I want to know at which biaxial strain in the (001) plane the mean nearest-neighbour distance of Ba2SrTi3O9 (P4mm) comes to 2.04 Å, within 0.01 Å. To find out, I run PET-OMAD-S calculations in UPET. I can only run the calculation at the following settings: -2.4, -1.2, 0, +1.2 and +2.4 %.

A run at 0 % comes first, and it yields 2.08 Å. My result is too high at this point. Since stretching a crystal usually moves its atoms apart, the next setting should be -2.4 %. It gives 2.04 Å. This is within the tolerance, so the search ends here.